# Search among crystals of space group Imma for a specified mean nearest-neighbour distance

To find which of 11 crystals of space group Imma has a mean nearest-neighbour distance of 2.25 Å within 0.03 Å, calculations with LDA in CP2K 2026.2 were carried out candidate by candidate. The mean atomic mass of each candidate is already known and is listed below.

```
candidate  mean atomic mass (u)
Ge4Se3S                      70
TiZnO3                       32
Si2C                         23
In2PTe                       97
LaYI2O2                      86
MgAlGaO4                     26
Sn2C                         83
Sn4Se3S                      93
Pb2C                        142
Zr2CO                        53
Ge2C                         52
```

Earlier results for crystals of space group Imma show that those with a higher mean atomic mass mostly have a larger mean nearest-neighbour distance. This relation was used to guide the choice of candidates.

First, TiZnO3 was calculated, yielding a mean nearest-neighbour distance of 1.91 Å.

A crystal with a higher mean atomic mass was needed after this low value, and Ge4Se3S, at 70 u, was calculated, giving 2.69 Å.

A straight line through the last two results indicates a mean atomic mass near 49 u. Among those left, Ge2C (52 u) is nearest and gave 1.88 Å.

According to a linear estimate, a mean atomic mass of about 60 u is required. The nearest candidate left is Zr2CO, at 53 u, which gave 2.26 Å.

This crystal was therefore identified as the one sought, after four runs.